We want the thickness of a film with (010) faces at which WSiGe (Pmmn) has a density of states near the Fermi level of 1.160 states/eV per atom, to within 0.030 states/eV per atom. The runs below use LDA in VASP. Keep in mind that the geometries come from an earlier relaxation with PBE. Only the settings 4, 8.1, 12.1 and 16.1 Å can be used here, so any value in between has to be judged from these runs.

A first calculation at 8.1 Å returns 0.718 states/eV per atom. Too low. One run is not enough to know which way to go, so the next run is at 4 Å. It gives 1.159 states/eV per atom. That meets the target within the tolerance, which ends the search after two runs.